Using VASP with PBE, runs at several values of the strain along [001] under uniaxial stress are made until the density of LaCu2Sn2 (P4/nmm) is within 0.01 g/cm³ of 7.52 g/cm³. Runs are available only at the following settings: 0, +1.5, +3 and +4.5 %.

A first run at 0 % yields 7.62 g/cm³. Going to +1.5 % is the natural next step, because the value is too high and stretching a crystal usually lowers its density. The run at +1.5 % gives 7.59 g/cm³.

The last two runs, joined by a straight line, give an estimate of about +5.0 %. The next run therefore goes to +4.5 %, the nearest available setting, giving 7.52 g/cm³. This result is close enough to the target of 7.52 g/cm³, and the search stops after three runs.